Finding the strain along [100] under uniaxial stress at which SiSn3O8 (P2) reaches a wanted volume per atom

For SiSn3O8 (P2), we ask which strain along [100] under uniaxial stress gives a volume per atom of 11.02 Å³, with a tolerance of 0.01 Å³, and answer it with rigid-ion Morse runs in LAMMPS 22 Jul 2025. Runs can be performed at 0, +1, +2 and +3 %, but not at any intermediate setting.

Our first run is at 0 % and gives 10.94 Å³. So far the value is too low. We know that stretching a crystal usually gives it more volume, so the search continues with +1 % and obtains 10.98 Å³. A straight line through the last two runs reaches the target at about +2.0 %. The nearest available setting, +2 %, gives 11.02 Å³. This matches the target of 11.02 Å³ within the tolerance, so the search ends.

The runs are gathered in the table that follows, in the order they were performed.

| strain (%) | volume per atom (Å³) |
|---|---|
| 0 | 10.94 |
| 1 | 10.98 |
| 2 | 11.02 |